Target: a formation energy of -2.6169 eV/atom, within 0.1000 eV/atom, among 11 crystals of four elements. Candidates are run one by one with MACE-MPA-0+D3(BJ) in MACE 0.3.16.

Earlier calculations give the following mean nearest-neighbour distance for the candidates.

| candidate | structure | mean nearest-neighbour distance (Å) |
|---|---|---|
| ZrHf2TiO8 | Pmmm | 2.042 |
| Zr5HfN6O3 | Cm | 2.135 |
| LiInSn2O6 | Pmm2 | 2.014 |
| Li2HgSiTe4 | I-42m | 2.603 |
| Ga8Te2Se3S3 | P3m1 | 2.445 |
| YScCO | P6_3mc | 2.157 |
| BaCaTi2O6 | Pmm2 | 2.042 |
| Al3In3As2P4 | Cm | 2.423 |
| Sr2HfSnO6 | P4/mmm | 2.211 |
| HfTiPb2O6 | I4mm | 2.075 |
| Bi2BrClO2 | Imma | 2.593 |

Earlier results for crystals of four elements show that those with a larger mean nearest-neighbour distance mostly have a higher formation energy. This guides the choice here.

Calculated first, Zr5HfN6O3 has a formation energy of -2.2048 eV/atom. Above the target. A smaller mean nearest-neighbour distance is tried with ZrHf2TiO8 (2.042 Å), which gives -3.5353 eV/atom. A straight line through the last two results puts the target at a mean nearest-neighbour distance of about 2.106 Å. Of those left, HfTiPb2O6 comes nearest (2.075 Å) and gives -2.6440 eV/atom. With this result the search is complete: this crystal meets -2.6169 eV/atom.